Target: a band gap of 1.31 eV within 0.01 eV for GaAs (wurtzite). Variable: biaxial strain in the (0001) plane. Calculations: HSE06, VASP. The geometries used here come from a relaxation with PBEsol. Restriction: the setting is limited to -1.5, -0.75, 0, +0.75 and +1.5 %.

First result, at 0 %, is 1.28 eV. Since the value is too low and one run cannot show the direction, the next run is at +0.75 %. It gives 1.22 eV.

Going the other way, to -1.5 %: 1.36 eV. Estimate (straight line, last two runs): -0.70 %. Available setting closest to it: -0.75 %, with 1.33 eV. The target 1.31 eV falls between the results for -0.75 % and 0 %, which are adjacent settings. Both miss the tolerance. Closest: -0.75 %, at 1.33 eV. A straight line between the two results crosses the target near -0.45 %.